This section looks for the strain along [0001] under uniaxial stress that brings the density of CrSi2 (P6_422) to 5.09 g/cm³ within 0.01 g/cm³. Each run is an r2SCAN calculation in VASP. The settings we are able to run are -2.4, -1.2, 0, +1.2 and +2.4 %, and no others.

At 0 %, our first calculation gives 5.17 g/cm³.

A value that is too high has to be corrected, and because stretching a crystal usually lowers its density, the correction means going to +2.4 %. That run gives 5.10 g/cm³.

This is within the tolerance of the target, so the search stops here.